At which uniaxial strain along z does the pressure of Pt (fcc) come to 1.7 GPa within 0.6 GPa? This was determined from a series of LDA calculations performed with the unnamed code. Runs are available at -3, -2.5, -2, -1.5, -1, -0.5, +0.5, +1, +1.5, +2, +2.5 and +3 % and at no other settings.

We began at +2 %, which yields −5.7 GPa.

Given that stretching a crystal lowers the pressure in it, and that the value found so far is too low, the search continues at +0.5 %. The result there is −1.5 GPa.

From the last two runs, a linear estimate puts the target at approximately −0.64 %. At −0.5 %, the closest available setting, the value is 1.6 GPa.

As this falls within the tolerance, the search stops, having taken three runs in total.